At which biaxial strain in the (001) plane does the minimum direct gap of BAs (zinc blende) reach 3.21 eV, within 0.01 eV? PBEsol calculations in GPAW 26.7.0 answer this. You can run the calculation at -2.4, -1.6, -0.8 and 0 %, but at no other setting.

At 0 %, the first result is 3.26 eV. Since the first run, at an extreme setting, came out too high, the search can only move in one direction. -0.8 % is next and yields 3.21 eV. The result is close enough to 3.21 eV, and the search ends here.